The aim was to find the biaxial strain in the (001) plane that brings the strain normal to the plane of Zr4GeSb7 (Pm) to -0.5 %, within 0.1 %. The calculations used r2SCAN in VASP. No setting other than -1.6, -0.8, +0.8 and +1.6 % is accessible to the calculations.

At +1.6 %, the first calculation gave -0.9 %. So far the result is too low. It is known that a crystal that is stretched in a plane usually gets thinner across it. The search therefore moves to +0.8 %. There the value is -0.4 %. This meets the tolerance. In total, the search required two runs. Interpolating between the runs, exactly -0.5 % would be reached at about +0.960 %.